# A scan over the share of La replaced by Y to reach a wanted volume per atom for LaIO (P4/nmm)

Our aim is a volume per atom of 23.177 Å³ for LaIO (P4/nmm), within 0.100 Å³. The setting to vary is the share of La replaced by Y, and each run is a PBE+D3(BJ) calculation in VASP. Runs can be done at 0, 25, 50, 75 and 100 %, but not at any setting in between or beyond.

We start at 50 % and get 24.600 Å³. That is too high, and one run does not show which way to go, so a second run is made at 75 %. It gives 23.928 Å³. The change helped, just not enough, so we push on to 100 %. The result there is 23.234 Å³. This lies within the tolerance, and we stop here after three runs.

The runs discussed so far are summarised below in the order they were done.

| share replaced (%) | volume per atom (Å³) |
|---|---|
| 50 | 24.600 |
| 75 | 23.928 |
| 100 | 23.234 |